Target electronic permittivity among crystals of space group Imm2

Which of 9 crystals of space group Imm2 has an electronic permittivity of 10.0, within 0.3? Candidates are calculated one at a time with PBE in the unnamed code.

From earlier calculations, the candidates have the following values of band gap:

```
candidate  band gap (eV)
Al2InAs2P            1.3
Hf3Si3N8             1.3
CsAlBrF2             2.9
Al3As2P              1.5
CsInBrF2             2.9
YScInN3              1.2
CsGaBrF2             3.2
YScGaN3              1.0
Zr3Si3N8             1.0
```

For crystals of space group Imm2, the electronic permittivity is mostly lower where the band gap is larger, according to earlier results. The next candidate is chosen on this basis. CsGaBrF2 comes first and gives 2.6. Since the value is too low, the next candidate is YScInN3, whose band gap is smaller (1.2 eV). Result: 9.6. The result lies below the target, so the search moves to a smaller band gap. YScGaN3, at 1.0 eV, gives 9.9. The crystal therefore meets the target 10.0, which completes the search.